This brief seeks the biaxial strain in the (100) plane that brings the volume per atom of Ti6CN5 (C2/m) to 9.85 Å³ within 0.02 Å³, using MACE-MPA-0 in MACE 0.3.16. No settings other than -1, 0, +1 and +2 % are available for calculation.

Starting at 0 % gives 9.58 Å³.

Current value: too low. As stretching a crystal usually gives it more volume, the search turns to +2 %, which returns 9.85 Å³. That is close enough to 9.85 Å³, and the search finishes here.